**Finding a suitable maximum zone-centre phonon frequency without LO shift among crystals of space group P3m1 that contain chlorine**

The aim is to find, among 11 crystals of space group P3m1 that contain chlorine, a crystal with a maximum zone-centre phonon frequency without LO shift of 274.0 cm⁻¹, allowing 5.0 cm⁻¹. Calculations with PBE in GPAW are done for one candidate after another.

The known mean atomic mass of each candidate is shown below.

<table>
<tr><th>candidate</th><th>mean atomic mass (u)</th></tr>
<tr><td>LiCrAsCl</td><td>42.3</td></tr>
<tr><td>LiAgBrCl</td><td>57.5</td></tr>
<tr><td>LiCuCl2</td><td>35.3</td></tr>
<tr><td>Cu2AsCl</td><td>59.4</td></tr>
<tr><td>NaAuCl2</td><td>72.7</td></tr>
<tr><td>Pb2SbCl</td><td>142.9</td></tr>
<tr><td>CuAuCl2</td><td>82.9</td></tr>
<tr><td>InAgPCl</td><td>72.3</td></tr>
<tr><td>CuAgCl2</td><td>60.6</td></tr>
<tr><td>Mg2AsCl</td><td>39.7</td></tr>
<tr><td>AlCuNCl</td><td>35.0</td></tr>
</table>

The choice of candidates is guided by earlier results for crystals of space group P3m1 that contain chlorine, in which a higher mean atomic mass usually came with a lower maximum zone-centre phonon frequency without LO shift.

1. For LiCuCl2, the first candidate, the calculated maximum zone-centre phonon frequency without LO shift is 338.2 cm⁻¹.
2. Being above the target, this result leads us to LiAgBrCl, which has a higher mean atomic mass of 57.5 u. The calculation returns 272.4 cm⁻¹.

Since this result falls within the tolerance, this is the crystal that was sought, found after two runs.